For Si5Ge3 (Cmm2), the lattice parameter c is to reach 5.6687 Å, within 0.0040 Å. The share of Si replaced by Ga needed for this is found with GFN1-xTB calculations in tblite 0.8.0. The available runs are limited to 0, 2.5, 5 and 10 %.

The search starts at 2.5 %. This gives 5.6771 Å. This lies above the target. To find the direction, a second run is made at 10 %. The result is 5.7030 Å. A straight line through the last two runs reaches the target at about 0.1 %. The nearest setting available is 0 %. It gives 5.6585 Å. The best available setting is 2.5 %, with 5.6771 Å. It is not within the tolerance of the target, 5.6687 Å. The target falls between the results of the neighbouring settings 0 % and 2.5 %. Interpolating linearly between them gives about 1.4 %.